Among 14 crystals that contain hafnium, the aim is a band gap of 2.55 eV within 0.10 eV. Candidates are calculated one after another with PBE in GPAW. All calculations use structures relaxed beforehand with PBEsol.

The following table lists the known mean atomic mass of every candidate.

```
candidate             mean atomic mass (u)
Hf2SiPbO8 (I-4m2)                    60.02
Hf3VC2N2 (P3m1)                      79.81
Zr2HfTiO8 (Immm)                     44.73
BaHfAl2O6 (P2_1/m)                   46.58
Zr3HfS8 (P-4m2)                      59.05
Hf3Ti2Ge3 (P6_3/mcm)                106.14
Hf2NbFeO8 (Cmm2)                     52.81
ZrHfO4 (Cmmm)                        55.62
SrHfGa2O6 (Imm2)                     50.16
Hf2NbWO8 (Immm)                      63.48
HfTiTaNbN4 (P2/m)                    69.53
ZrHfCd2O6 (P4/mmm)                   59.05
Zr2HfMoF12 (R-3m)                    42.80
Ca2HfGeO6 (P4/mmm)                   42.73
```

Earlier results for crystals that contain hafnium show that those with a higher mean atomic mass mostly have a smaller band gap. This guides the choice of candidates. Starting with ZrHfCd2O6, the calculation gives 0.00 eV. For Ca2HfGeO6, chosen for its lower mean atomic mass of 42.73 u after a result that was too low, the calculation gives 2.48 eV. Ca2HfGeO6 meets the target with 2.48 eV, after two runs.